Out of 13 crystals that contain molybdenum, we want the one with a formation energy of -0.662 eV/atom, within 0.020 eV/atom. Candidates are calculated in turn with PET-OMat-S+D3(BJ), using UPET. Earlier calculations provide the mean nearest-neighbour distance for every candidate, listed in the following table.

| candidate | structure | mean nearest-neighbour distance (Å) |
|---|---|---|
| W2Mo2Te3Se5 | P3m1 | 2.58 |
| W3MoTe3Se4S | Pm | 2.55 |
| MoTeSe | Pnma | 2.59 |
| WMo3S8 | Cmcm | 2.40 |
| W3MoSe4S4 | Pm | 2.45 |
| Mo4Te3Se5 | Pm | 2.57 |
| Mo2TeSe2S | Pm | 2.52 |
| W2MoS6 | Cm | 2.40 |
| WMoSe3S | Pmn2_1 | 2.47 |
| Mo4Te3Se5 | P3m1 | 2.58 |
| MoSeS | P-3m1 | 2.44 |
| Mo4Te2Se3S3 | P3m1 | 2.51 |
| W2MoSe3S3 | Cm | 2.44 |

We can use what is known for crystals that contain molybdenum. In earlier results, those with a larger mean nearest-neighbour distance mostly had a higher formation energy, so that is how we pick.

1. The first calculation, for MoTeSe, gives a formation energy of -0.470 eV/atom.
2. Too high. We move to a smaller mean nearest-neighbour distance and take Mo2TeSe2S, with 2.52 Å, which gives -0.648 eV/atom.

This is the crystal we were after, found after two runs.